The question is which of 12 crystals that contain sulfur has a minimum direct gap within 0.04 eV of 0.18 eV. Calculations with PBE+D3(BJ) in GPAW are made for one candidate after another.

Earlier calculations give the mean nearest-neighbour distance of every candidate. These values are collected in the table below.

| candidate | mean nearest-neighbour distance (Å) |
|---|---|
| GaInS2 (Pm) | 2.39 |
| Ta2BiPS4O4 (Cm) | 2.06 |
| TiSn4SeS9 (P3m1) | 2.55 |
| ZrSeS (P2_1/m) | 2.59 |
| Bi4Te3S3 (C2/m) | 2.86 |
| ReSeS (P-1) | 2.41 |
| PdSO (R3m) | 2.20 |
| W2Se3S (C2/m) | 2.47 |
| ZrSnSe3S (Cm) | 2.63 |
| CdHgS2 (Pmn2_1) | 2.54 |
| W2SeS3 (Pmc2_1) | 2.43 |
| Hf2PS2Cl (Pm) | 2.53 |

Earlier results for crystals that contain sulfur point to a relation between mean nearest-neighbour distance and minimum direct gap. A larger mean nearest-neighbour distance mostly comes with a smaller minimum direct gap. The search is guided by this relation.

Ta2BiPS4O4 is calculated first. The result is 2.27 eV. The result is above the target. The next candidate, ZrSnSe3S, has a larger mean nearest-neighbour distance of 2.63 Å and gives 0.61 eV. A straight line through the last two results puts the target at a mean nearest-neighbour distance of about 2.78 Å. Of the crystals left, Bi4Te3S3 comes nearest (2.86 Å) and gives 0.15 eV. With this result, the target of 0.18 eV is met within the tolerance. The crystal sought has thus been found.